The task is to find, among 11 point defects in crystals that contain nitrogen, a crystal whose change in volume per atom is 13.2 % within 0.3 %. Each candidate is calculated in turn with LDA, using SIESTA. Before the search, the distance to the site's neighbours of each candidate is known from previous calculations, as listed below.

<table>
<tr><th>candidate</th><th>crystal structure</th><th>defect</th><th>mean distance to neighbours (Å)</th></tr>
<tr><td>Ti3Nb2N5</td><td>I4/mmm</td><td>10% P</td><td>2.217</td></tr>
<tr><td>AlGa2In2N5</td><td>Imm2</td><td>20% C</td><td>2.065</td></tr>
<tr><td>GaAlN2</td><td>P-4m2</td><td>25% Ge</td><td>1.931</td></tr>
<tr><td>Al2PN</td><td>R3m</td><td>14.3% S</td><td>2.289</td></tr>
<tr><td>BN</td><td>Fmm2</td><td>C-doped, cell of 24 atoms</td><td>1.512</td></tr>
<tr><td>VMo3N4</td><td>P-3m1</td><td>25% F, −1% biaxial strain in the (0001) plane</td><td>2.501</td></tr>
<tr><td>Hf2Ti3N5</td><td>Immm</td><td>10% Se</td><td>2.445</td></tr>
<tr><td>ZrTi3Nb2N6</td><td>P4/mmm</td><td>16.7% C</td><td>2.137</td></tr>
<tr><td>Al2InN3</td><td>Cmc2_1</td><td>8.33% O</td><td>1.991</td></tr>
<tr><td>WN</td><td>WC type</td><td>5.56% O, +0.8% biaxial strain in the (0001) plane</td><td>2.297</td></tr>
<tr><td>SiGeN2O</td><td>P2_1</td><td>16.7% B</td><td>1.540</td></tr>
</table>

Among point defects in crystals that contain nitrogen, a larger distance to the site's neighbours mostly goes with a larger change in volume per atom, as earlier results show. The search uses this to pick candidates.

First comes Ti3Nb2N5 with 10% P, whose change in volume per atom is 5.4 %.

Below the target: the next choice is VMo3N4 with 25% F, with a larger distance to the site's neighbours of 2.501 Å, giving 13.1 %.

The match is within the tolerance, so the search over crystals is complete.